LaFe3Sn2 (P6/mmm): volume per atom as a function of biaxial strain in the (0001) plane

This entry seeks the biaxial strain in the (0001) plane at which LaFe3Sn2 (P6/mmm) has a volume per atom of 18.978 Å³. A deviation of 0.030 Å³ is accepted. The runs use MACE-MPA-0 in MACE 0.3.16. Each run must use one of the settings -0.8, 0, +0.8 and +1.6 %.

The search starts at 0 %. The value there is 19.191 Å³. The result up to now is too high. The relevant fact is that stretching a crystal usually gives it more volume. This points toward -0.8 %. At -0.8 % the value is 18.972 Å³. The result matches the target of 18.978 Å³ within the tolerance. The search stops after two runs. By interpolation, the value of 18.978 Å³ lies at about -0.778 %.